Target for this search: an elastic constant C13 of 56.7 GPa, within 3.0 GPa, among 11 crystals of four elements. The candidates are calculated one by one with PBEsol in ABINIT.

The formation energy of each candidate is known from earlier calculations and is listed below.

| candidate | formation energy (eV/atom) |
|---|---|
| TiTaCN (P4/mmm) | −1.28 |
| InBSbP (R3m) | 0.12 |
| AlGa2AsP2 (I-4m2) | −0.42 |
| ScAlGaN3 (P3m1) | −1.18 |
| GaInBP3 (P3m1) | −0.02 |
| AlGa2SbP2 (I-4m2) | −0.31 |
| AlGaInN3 (P3m1) | −0.63 |
| AlGaHgS4 (I-4) | −0.72 |
| YScInN3 (I4mm) | −1.23 |
| Ba2ZrPbO6 (P4/mmm) | −2.54 |
| ScGa2InO6 (P-3m1) | −2.28 |

The choice is guided by a trend seen in earlier results for crystals of four elements: where the formation energy is higher, the elastic constant C13 is mostly lower.

The first calculation, for InBSbP, yielded 36.1 GPa.

The value lies below the target. The next calculation was for AlGa2AsP2, which has a lower formation energy (−0.42 eV/atom), and the result was 58.3 GPa.

The result matches the target of 56.7 GPa, so this is the crystal that was looked for. The search took two runs.